Using GPAW with PBEsol, the search determines the pressure at which the mean nearest-neighbour distance of Al3Tl3SbAs2P3 (P31m) equals 2.4245 Å, within a tolerance of 0.0040 Å. The available settings are 0, 2, 4 and 8 GPa, and runs at any other setting are not possible.

Starting at 0 GPa, the workflow obtains 2.4678 Å. The latest result is too high. The next setting is taken from the side indicated by the fact that pressure usually brings the atoms closer together, so the search proceeds to 2 GPa, where the value is 2.4447 Å. The linear estimate from the last two runs is about 3.7 GPa. Taking the nearest available setting, 4 GPa, the calculation gives 2.4243 Å. Since the result falls inside the tolerance, the search is complete after three runs.

The table below lists every run described above, in the order in which it was made.

\begin{tabular}{lr}
\hline
pressure (GPa) & mean nearest-neighbour distance (Å) \\
\hline
0 & 2.4678 \\
2 & 2.4447 \\
4 & 2.4243 \\
\hline
\end{tabular}